Search over pressure for a target density of TiSi2GeO8 (P-1)

Runs with PET-OMAD-S in UPET 0.3.1 were carried out on TiSi2GeO8 (P-1) to find the pressure that gives a density of 5.056 g/cm³, within 0.010 g/cm³. The choice of setting is confined to 0, 4, 8, 12 and 16 GPa, as runs cannot be performed anywhere else.

A first run was made at 0 GPa, giving 4.775 g/cm³. With the value so far being too low, the search is moved towards 4 GPa, because pressure raises the density. This run gives 4.851 g/cm³. A linear estimate from the last two runs places the target near 14.8 GPa. The closest available setting is 16 GPa, where 5.054 g/cm³ was obtained. The result lies within the tolerance of the target, and no further runs are made. In total, three runs were required.